For ZnS (zinc blende), the share of Zn replaced by Mg is sought at which the volume per atom equals 21.7 Å³ to within 0.2 Å³. The runs were made in VASP 6.6.1 with PBEsol. Only the settings 0, 25, 50, 75 and 100 % are available for the runs.

A first run was made at 50 %, giving 20.8 Å³.

This value is too low, and from a single run the direction of the correction cannot be told, so a second run was made at 25 %. It gave 20.0 Å³.

A linear estimate from the last two runs places the target near 78 %. The closest available setting is 75 %, where 21.7 Å³ was obtained.

This agrees with the target of 21.7 Å³ within the tolerance. The search is therefore completed, after three runs.